**Setting the density of Pd (fcc) through adjustment of the share of Pd replaced by Au**

The question addressed here is which share of Pd replaced by Au gives Pd (fcc) a density of 18.5 g/cm³, to within 0.3 g/cm³. Runs are carried out with PET-MAD-S 1.6 in UPET 0.3.1. Only the settings 0, 25, 50, 75 and 100 % are available for these runs.

The search begins at 50 %, where the value is 15.4 g/cm³. Since the result falls short of the target and one run alone cannot indicate the direction, a second run at 25 % is made. This gives 13.7 g/cm³. On a linear estimate from the two most recent runs, the target lies near 96 %. A run at 100 %, the nearest available setting, gives 18.4 g/cm³. The result is within tolerance, which concludes the search.